Maximum gap near the Fermi level across point defects in crystals that contain scandium and the search for a target value

The question here is which of 8 point defects in crystals that contain scandium has a maximum gap near the Fermi level of 3.1 eV, within 0.1 eV. The maximum gap near the Fermi level is calculated with LDA in the unnamed code, one candidate at a time.

Earlier calculations give the change in volume per atom for every candidate, as follows:

```
candidate   crystal structure                                                              defect  change in volume (%)
ScTaO4                     Pc                                                             6.25% F                   0.9
Sc3In2N5                 R-3m                                          Al-doped, cell of 30 atoms                  -2.3
Sc3InN4                  Cmmm                                           O-doped, cell of 32 atoms                  -0.3
Sc2InN3                 P-3m1  Ge-doped, +3% biaxial strain in the (0001) plane, cell of 24 atoms                  -0.6
YSc2In2N5                Imm2                                           O-doped, cell of 30 atoms                   0.0
YScAl2O6                   R3                                          Ge-doped, cell of 40 atoms                   0.0
ScAlGaInO6                 R3                                          Zn-doped, cell of 40 atoms                   1.2
ScInCdO4                  R3m                                          Ge-doped, cell of 28 atoms                  -1.7
```

Earlier results for point defects in crystals that contain scandium show that those with a larger change in volume per atom mostly have a larger maximum gap near the Fermi level, so I used that to guide the choice.

First came ScTaO4 with 6.25% F. Its maximum gap near the Fermi level came out at 2.9 eV.

Too low, so the search moved to a larger change in volume per atom. The next candidate, Zn-doped ScAlGaInO6 with 1.2 %, gave 3.0 eV.

That matches the target of 3.1 eV within the tolerance, so this is the crystal I was looking for. It took two runs to find it.